Choosing the pressure to tune the lattice parameter a of Cr2GaCo (Heusler)

Question: which pressure gives Cr2GaCo (Heusler) a lattice parameter a of 5.8375 Å, to within 0.0040 Å? Runs with VASP at the PBE level settle it. No setting other than 0, 1.5, 3, 4.5 and 6 GPa can be run.

The first run, at 0 GPa, gives 5.8904 Å.
The current value is too high. Pressure usually shortens the lattice parameters, so 1.5 GPa is the next choice, and it gives 5.8714 Å.
From a straight line through the last two runs, the estimate is 4.2 GPa. The run at 4.5 GPa, nearest to it, gives 5.8357 Å.
The result is within tolerance, which ends the search after three runs.

The runs described above, in sequence:

| pressure (GPa) | a (Å) |
|---|---|
| 0 | 5.8904 |
| 1.5 | 5.8714 |
| 4.5 | 5.8357 |